The target was a mean nearest-neighbour distance of 2.0697 Å for BAs (zinc blende), with a tolerance of 0.0020 Å, and the setting to find was the pressure. All runs used PBEsol in Quantum ESPRESSO. The set of settings open to calculation was 0, 3, 6, 9 and 12 GPa, and nothing else.

The starting point was 12 GPa, and the run there gave 2.0201 Å.

With the result too low, I used the fact that pressure usually brings the atoms closer together to pick the side of the next step. 6 GPa gave 2.0431 Å.

From a linear estimate based on the last two runs, the target lay at about −0.9 GPa. I used 0 GPa, the nearest setting available, and got 2.0700 Å.

That was within the tolerance of the target, so the search stopped there.

The table below lists every run from above, in the order it was made.

\begin{tabular}{lr}
\hline
pressure (GPa) & mean nearest-neighbour distance (Å) \\
\hline
12 & 2.0201 \\
6 & 2.0431 \\
0 & 2.0700 \\
\hline
\end{tabular}